At which biaxial strain in the (001) plane does the volume per atom of YScSi2O7 (C2) reach 12.577 Å³? A deviation of 0.020 Å³ is allowed. The runs use PBE in VASP. The settings at which a calculation may be performed are restricted to -1.5, -0.75, 0, +0.75 and +1.5 %.

The first run is at 0 %. It gives 12.477 Å³. So far the result was too low. It is known that stretching a crystal usually gives it more volume. That pointed to +1.5 % as the next setting. The run gave 12.655 Å³. The last two runs give a straight line. That line hits the target at roughly +0.84 %. So the next run is at +0.75 %. It yields 12.567 Å³. The target is met within the tolerance. That ends the search after three runs.